# Selecting a crystal by maximum zone-centre phonon frequency without LO shift from a set of crystals that contain oxygen

The task is to pick from 10 crystals that contain oxygen the one whose maximum zone-centre phonon frequency without LO shift comes within 7.00 cm⁻¹ of 749.45 cm⁻¹. Calculations with SevenNet-0 in SevenNet 0.13.0 are run for one candidate at a time. We start from what earlier calculations have already established, namely the mean nearest-neighbour distance of each candidate, given in the table that follows.

| candidate | mean nearest-neighbour distance (Å) |
|---|---|
| ScAlO3 (R32) | 1.97 |
| CaTi2PbO6 (Imm2) | 2.03 |
| Ba2TiPbO6 (Fm-3m) | 2.21 |
| LuAlBi2O6 (P4/mmm) | 2.11 |
| Fe2Sb2O7 (C2/m) | 1.95 |
| Na2VNiO4 (C2/m) | 2.07 |
| SrHfGa2O6 (R32) | 2.02 |
| SrTi2PbO6 (I4mm) | 2.03 |
| Sr2ScBiO6 (P4/mmm) | 2.23 |
| LuYSi2O7 (C2) | 1.75 |

For crystals that contain oxygen, earlier results indicate that mean nearest-neighbour distance and maximum zone-centre phonon frequency without LO shift mostly run against each other. A larger mean nearest-neighbour distance tends to mean a smaller value of maximum zone-centre phonon frequency without LO shift, and we let this steer the search.

The first candidate is LuYSi2O7, and its maximum zone-centre phonon frequency without LO shift comes out as 1050.83 cm⁻¹. This is too high, so we turn to a crystal with a larger mean nearest-neighbour distance: Na2VNiO4, whose mean nearest-neighbour distance is 2.07 Å. It gives 575.58 cm⁻¹. Joining the last two results by a straight line, we expect the target near a mean nearest-neighbour distance of 1.95 Å. The closest remaining candidate is Fe2Sb2O7, at 1.95 Å, which yields 814.23 cm⁻¹. If the last two results are joined by a straight line, the target falls at a mean nearest-neighbour distance of about 1.98 Å. The remaining candidate closest to this is ScAlO3, with 1.97 Å, and we find 658.47 cm⁻¹. Having completed four runs, we can state the outcome of the exercise. The rule of the search, read against the results obtained, requires a mean nearest-neighbour distance between 1.95 Å and 1.97 Å if the crystal is to reach 749.45 cm⁻¹. Since none of the remaining candidates has a mean nearest-neighbour distance in that range, the search stops here without a match, the nearest result being 814.23 cm⁻¹ for Fe2Sb2O7.